# Solving for thickness of a film with (010) faces at a prescribed mean nearest-neighbour distance of Ni2Pd4Si3 (Amm2)

Question: at which thickness of a film with (010) faces does the mean nearest-neighbour distance of Ni2Pd4Si3 (Amm2) reach 2.3462 Å, within 0.0010 Å? Answered by calculations with MACE-MPA-0 in MACE 0.3.16. Given: calculations can be carried out at 5.3, 10.6, 15.9 and 21.2 Å and at no intermediate or further setting.

First result, at 15.9 Å, is 2.3642 Å. Above the target, with no direction known from a single run. Run 2, at 10.6 Å: 2.3563 Å. Continuing in the same direction, to 5.3 Å: 2.3456 Å. That meets the target of 2.3462 Å within the tolerance, so no further run is needed.